The task is to find which of 14 crystals that contain nickel has a volume per atom of 11.97 Å³, to within 0.20 Å³. We work through the candidates one by one. The calculations use PBE in VASP 6.6.1. The following table lists the mean atomic mass of the candidates, which is already known.

```
candidate	structure	mean atomic mass (u)
Fe2Ni8PdPt	P2/m	73.6
Ni3RuSi3Ge	Pm	54.3
LaNiCu12	Fm-3c	68.6
Sc2AlNi2	P4/mbm	46.9
Ni3PtSi4	P4mm	60.4
InNi3Bi	P-6m2	100.0
SrHoNi4C7	P6_3mc	44.0
MnGa2Ni3W2	Pn-3m	92.3
InNiO3	P4mm	44.3
Co7Ni6W13	R-3m	121.3
La2GaNiSb4	P-4m2	111.7
DyGa2Ni3	P-62m	79.7
Fe3Ni3AsP2	Pm	53.4
HoNi8Ge3	C2/c	71.0
```

I used a trend from earlier results for crystals that contain nickel. In these, a higher mean atomic mass mostly comes with a larger volume per atom. For Sc2AlNi2, the first candidate, we get 16.17 Å³. This is too high. So we pick a crystal with a lower mean atomic mass: SrHoNi4C7, with 44.0 u. It gives 11.75 Å³. Since the result is too low, we look for a higher mean atomic mass. InNiO3 has 44.3 u. Its result is 11.79 Å³. That matches the target of 11.97 Å³ within the tolerance. The search ends with this crystal.